**Looking through crystals of space group Cm that contain tellurium for the right formation energy**

The task is to find which of 11 crystals of space group Cm that contain tellurium has a formation energy of −0.2017 eV/atom, within 0.0200 eV/atom. We shall calculate the formation energy with PBEsol in VASP 6.6.1, taking one candidate after another.

The following table gives the mean atomic mass of each candidate. These values are already known.

```
candidate      mean atomic mass (u)
Be3Cd4Te6Se                      94
MgZnCd2Te4                      103
Ge2BiSbTe5                      124
Zn6Te5Se                         92
Sn2Bi2Te5                       144
Mg2ZnHgTe4                      103
MgZnCd3Te5                      106
Mg2Cd6Te3Se4S                    91
Mg5CdTe6                         83
HfPtTe2S2                       115
Zn3CdHgTe5                      115
```

We can use earlier results for crystals of space group Cm that contain tellurium here: those with a higher mean atomic mass mostly have a higher formation energy, so this guides the choice.

Our first calculation is for HfPtTe2S2, and it gives −0.7451 eV/atom.

We are below the target, so we go to Sn2Bi2Te5, whose mean atomic mass is higher at 144 u. This gives −0.1990 eV/atom.

This is within the tolerance, so this crystal is the one we were looking for.